Selection of a crystal by substitution energy from copper-doped crystals

Which of 16 copper-doped crystals has a substitution energy of 4.9 eV, within 0.1 eV? The substitution energy is calculated with PET-OMat-S in UPET, one candidate at a time. Each candidate has a distance to the site's neighbours from earlier calculations. These are listed below.

| candidate | crystal structure | defect | mean distance to neighbours (Å) |
|---|---|---|---|
| Ti2ZnCdO6 | R3 | Cu-doped, cell of 40 atoms | 2.21 |
| Li4TiNb3 | R-3m | Cu-doped, −1% biaxial strain in the (111) plane, cell of 32 atoms | 2.71 |
| MgGeAs2 | I-42d | Cu-doped, cell of 40 atoms | 2.37 |
| MnZn | CsCl type | Cu-doped, cell of 32 atoms | 2.58 |
| NbRu3 | P4/mmm | Cu-doped, −1.6% biaxial strain in the (001) plane, cell of 32 atoms | 2.73 |
| Zn2CdTe3 | P3m1 | Cu-doped, cell of 24 atoms | 2.62 |
| NiMoSi | half-Heusler | Cu-doped, cell of 24 atoms | 2.45 |
| CoPdSi4 | P4/mmm | Cu-doped, cell of 24 atoms | 2.46 |
| CoSi2 | fluorite | Cu-doped, cell of 24 atoms | 2.39 |
| PdPtSi | I-4m2 | Cu-doped, cell of 24 atoms | 2.46 |
| MgZnO2 | R-3m | Cu-doped, −1.6% biaxial strain in the (0001) plane, cell of 28 atoms | 2.13 |
| CsCo2As2 | I4/mmm | Cu-doped, cell of 25 atoms | 2.41 |
| ScTi3Fe8 | R3m | Cu-doped, cell of 36 atoms | 2.46 |
| Pd | fcc | Cu-doped, cell of 27 atoms | 2.75 |
| ScNi2 | cubic Laves | Cu-doped, cell of 24 atoms | 2.45 |
| AlAg6Sn | Pmm2 | Cu-doped, cell of 32 atoms | 2.89 |

Earlier results for copper-doped crystals show that those with a larger distance to the site's neighbours mostly have a lower substitution energy. This guides the choice of candidates.

The first candidate is Cu-doped MgGeAs2. Its substitution energy comes out as 1.6 eV.

This is too low, so the next candidate has a smaller distance to the site's neighbours: Cu-doped MgZnO2, with 2.13 Å. It gives 4.8 eV.

This crystal is the one sought, and the search stops after two runs.